# Matching a wanted density within crystals that contain aluminium

The task is to find, among 10 crystals that contain aluminium, a crystal whose density is 7.0 g/cm³ within 0.2 g/cm³. Calculations with OFR2 in VASP 6.6.1 treat one candidate after another.

Each candidate's mean atomic mass is already available, as listed here.

| candidate | structure | mean atomic mass (u) |
|---|---|---|
| AlCo2Si2 | P-3m1 | 40.20 |
| BaAl2AuGe | I4mm | 92.18 |
| Na2AlGaS4 | I-4 | 33.87 |
| Al4Sb3As | Pm-3m | 68.52 |
| Hf2Al3Rh | R-3m | 90.14 |
| Nb6AlSb | Pm-3 | 88.27 |
| Hf2AlC | R-3m | 98.99 |
| AlAgSe2 | P6_3/mmc | 73.20 |
| Zr3Al3Ag2Pd | P-62m | 75.20 |
| Ba2Al3GaO8 | P3 | 39.52 |

Within crystals that contain aluminium, earlier results link a higher mean atomic mass to a higher density in most cases. This points the search to the next candidate.

First comes AlAgSe2, whose density is 5.3 g/cm³.

Too low. The next candidate should have a higher mean atomic mass, so we take BaAl2AuGe (92.18 u). Its result is 7.0 g/cm³.

This result lies within the tolerance, which identifies the crystal being searched for.